Which of 8 films with (001) faces that contain sulfur has an ionisation energy of 5.0 eV, within 0.1 eV? The candidates are calculated one by one with r2SCAN in the unnamed plane-wave code.

The following table lists the band gap of the candidates, taken from earlier calculations.

| candidate | crystal structure | film | band gap (eV) |
|---|---|---|---|
| CaSO4(001) | Cmcm | 10.5 Å | 6.320 |
| PbS(001) | rock salt | 11.9 Å | 1.764 |
| BaTiS4(001) | C2/c | 13.9 Å | 1.569 |
| Ag2SO3(001) | P2_1/c | 14.1 Å | 2.744 |
| MgNb2S4(001) | Pnnm | 8.4 Å | 0.164 |
| TaInSe2S2(001) | P2_1/c | 6.3 Å | 0.974 |
| KNa2SbS4(001) | I-42m | 11.7 Å | 2.737 |
| RuS2(001) | Pnnm | 19.8 Å | 0.296 |

In earlier results for films with (001) faces that contain sulfur, the band gap and the ionisation energy mostly rise together: a larger band gap goes with a higher ionisation energy. This is used to select candidates. For Ag2SO3(001), the first candidate, the calculated ionisation energy is 6.2 eV. The result lies above the target. Moving to a smaller band gap, the next candidate is RuS2(001), at 0.296 eV, and it gives 5.0 eV. Having reached the target after two runs, the search ends with this crystal.